### Finding the biaxial strain in the (001) plane that gives CdTe (zinc blende) a target volume per atom

Calculations with PET-MAD-S 1.6+D3(BJ) in UPET are used to find out at which biaxial strain in the (001) plane the volume per atom of CdTe (zinc blende) equals 34.59 Å³, to within 0.01 Å³. Calculations are possible at -0.5, 0, +0.5 and +1 %. Settings in between these values are not covered.

The search starts at 0 %, where the result is 34.51 Å³.

The next setting follows from the fact that stretching a crystal usually gives it more volume. Since the value so far is too low, the run is made at +0.5 %, and the result is 34.59 Å³. That is close enough to the target of 34.59 Å³, and the search stops after two runs.